**Screening crystals of three elements for a specified mean nearest-neighbour distance**

Using PBEsol in VASP 6.6.1, we calculate the mean nearest-neighbour distance of 10 crystals of three elements one after the other until one reaches 2.1630 Å within 0.0300 Å.

Each candidate comes with a known mean atomic mass, listed here.

| candidate | mean atomic mass (u) |
|---|---|
| YWN3 (C2/c) | 62.95 |
| PdPtTe2 (Pmmm) | 139.18 |
| Ti2SiN4 (Cc) | 25.69 |
| TaNbSe3 (Pm) | 102.15 |
| LiSbS2 (R3m) | 48.21 |
| ZrNF (half-Heusler) | 41.41 |
| In3CoNi2 (Cmmm) | 86.80 |
| ScAl3C3 (P6_3/mmc) | 23.13 |
| Ga4SbAs3 (Cmc2_1) | 78.18 |
| LiCdC12 (P6/mmm) | 18.82 |

The choice of candidates draws on earlier results for crystals of three elements: within this group, a larger mean nearest-neighbour distance mostly accompanies a higher mean atomic mass.

The search starts with Ga4SbAs3. Its mean nearest-neighbour distance is 2.4743 Å. This result is too high, so we turn to a crystal with a lower mean atomic mass: ZrNF, whose mean atomic mass is 41.41 u. It gives 2.2315 Å. From a linear estimate through the last two points, the target requires a mean atomic mass near 31.04 u. The nearest remaining candidate is Ti2SiN4, at 25.69 u, which gives 1.7952 Å. After three runs, the search ends without a match. The results so far, together with the rule that guides the search, place the wanted crystal at a mean atomic mass between 25.69 u and 41.41 u, but none of the untried candidates falls in that range. The closest result belongs to ZrNF, at 2.2315 Å.